The task: find, among 11 crystals that contain sulfur, one with a transverse speed of sound of 2.884 km/s, to within 0.020 km/s. Each candidate is calculated separately with PET-OMat-S in UPET 0.3.1.

Known in advance: the mean atomic mass of each candidate. Here it is:

```
candidate    structure  mean atomic mass (u)
Pb5SeS4           Immm                 124.3
CaCu2SnSe3S         Cm                  69.4
MgHg4S5          I-4m2                  98.7
Au2SiS3             Cc                  86.4
Cd6TeSeS4         P3m1                  84.1
Zn2Cd9HgS12         Cm                  72.0
MnPtS2            C2/m                  78.5
Nb2InAsS4        P-3m1                  63.0
Zn4Be2Se3S3         Cm                  51.1
Mg3Ag2S4         P-43m                  46.3
SnPb3Te2S2      P4/mmm                 132.5
```

Among crystals that contain sulfur, earlier results link mean atomic mass and transverse speed of sound: those with a higher mean atomic mass mostly have a lower transverse speed of sound. This helps us pick.

1. We start with SnPb3Te2S2. The result is 1.769 km/s.
2. This is too low. So the next crystal should have a lower mean atomic mass. We take Zn4Be2Se3S3, with mean atomic mass 51.1 u. It gives 2.881 km/s.

So this is the crystal we were looking for.